**Selecting from elemental crystals a crystal with a required Debye temperature**

The question in this section is which of 14 elemental crystals has a Debye temperature of 272.80 K, to within 20.00 K. The Debye temperature was calculated one candidate at a time with r2SCAN+rVV10 in VASP 6.6.1. For each of the candidates, the mean nearest-neighbour distance is known from previous calculations. These values are given below.

| candidate | structure | mean nearest-neighbour distance (Å) |
|---|---|---|
| Mo | bcc | 2.7269 |
| Ni | hcp | 2.4383 |
| C | diamond | 1.5416 |
| Ni | fcc | 2.4537 |
| Os | hcp | 2.6751 |
| Pd | fcc | 2.7558 |
| Pb | diamond | 2.9839 |
| Si | diamond | 2.3518 |
| Au | fcc | 2.9062 |
| W | bcc | 2.7304 |
| Cu | fcc | 2.5228 |
| Rh | fcc | 2.6833 |
| Ir | fcc | 2.7195 |
| Pt | fcc | 2.7816 |

For elemental crystals, earlier results suggest that a larger mean nearest-neighbour distance usually goes with a lower Debye temperature. This trend helped to decide which candidate to try next.

1. First, W was calculated, and the result is 383.37 K.
2. As this is too high, a crystal with a larger mean nearest-neighbour distance was needed, and Pt, at 2.7816 Å, gives 222.02 K.
3. Since the result is too low, I moved to Pd, whose mean nearest-neighbour distance is smaller at 2.7558 Å, and this gives 263.28 K.

The result is within the tolerance of the target, which means this is the crystal being looked for. The search took three runs.